Search over pressure for the mean nearest-neighbour distance of In5CuAgSn (P4mm)

Target for In5CuAgSn (P4mm): mean nearest-neighbour distance of 2.9612 Å, tolerance 0.0010 Å. The setting varied is pressure. Calculations use PBEsol in VASP 6.6.1. Only 0, 0.5, 1 and 1.5 GPa are open for calculation.

The starting run, at 0 GPa, yields 2.9699 Å. As pressure usually brings the atoms closer together, a value that is too high calls for a step toward 0.5 GPa. That run gives 2.9633 Å.

The step went the right way but too little. At 1 GPa the result is 2.9574 Å. Between 0.5 GPa and 1 GPa there is no further setting, and neither hits 2.9612 Å within tolerance. Best result: 0.5 GPa, at 2.9633 Å. Interpolating linearly between the two gives about 0.68 GPa for the target.